# Search among crystals of three elements for a given band gap

Of 9 crystals of three elements, the one whose band gap equals 2.86 eV to within 0.07 eV is to be identified. Calculations are done singly, with PBEsol+D3(BJ) using SIESTA. The structures used here are those obtained from a relaxation with r2SCAN. The mean atomic mass is already known for every candidate and is listed below.

| candidate | structure | mean atomic mass (u) |
|---|---|---|
| Cd4HgS5 | R3m | 81.1 |
| La4AsN3 | Pm-3m | 84.1 |
| Si3As3N | P6_3/m | 46.1 |
| Al2InSb3 | Imm2 | 89.0 |
| GaInP2 | P3m1 | 61.6 |
| GaAlN2 | P3m1 | 31.2 |
| Na3SbS4 | I-43m | 39.9 |
| ZnGeN2 | Pna2_1 | 41.5 |
| KInTe2 | I4/mcm | 102.3 |

In earlier work on crystals of three elements, crystals with a higher mean atomic mass have mostly shown a smaller band gap. The next candidate is chosen with this in mind.

Starting with Na3SbS4, the result was 1.86 eV. The value lies below the target. The next calculation was for GaAlN2, which has a lower mean atomic mass (31.2 u), and the result was 2.83 eV. GaAlN2 meets the target of 2.86 eV, with 2.83 eV. The search took two runs.